# Finding the share of Ga replaced by Al at which ScGaO3 (R32) reaches a given lattice parameter a

Consider ScGaO3 (R32). Calculations with PBEsol in VASP 6.6.1 are used to find the share of Ga replaced by Al at which its lattice parameter a equals 5.0808 Å, to within 0.0040 Å. The setting cannot be varied freely here, because results can be obtained at 0, 25, 50, 75 and 100 % and at no other values.

We begin at 75 % and obtain 5.0884 Å. We are above the target and do not yet know the direction to move in, so we calculate at 25 % as well and get 5.1309 Å. That moved away from the target, so the next run is at 100 %, on the opposite side, and yields 5.0687 Å. No available setting meets the tolerance. The target of 5.0808 Å lies between the results for the neighbouring settings 75 % and 100 %, but both miss it by too much. Of the two, 75 % comes closest, giving 5.0884 Å, and a straight-line interpolation between them places the target at about 85 %.